Finding the biaxial strain in the (001) plane that gives Nb2Hg2O7 (Fd-3m) a chosen density

This search looks for the biaxial strain in the (001) plane that gives Nb2Hg2O7 (Fd-3m) a density of 8.17 g/cm³ ± 0.01 g/cm³. The runs are made with PBEsol in the unnamed plane-wave code. The available settings are limited to -0.5, 0, +0.5 and +1 %.

A first calculation at 0 % yields 8.13 g/cm³.

So far the value is too low. It is known that stretching a crystal usually lowers its density. This points to -0.5 % as the next setting. The result is 8.17 g/cm³.

This is within the tolerance of the target. The search ends with two runs in total.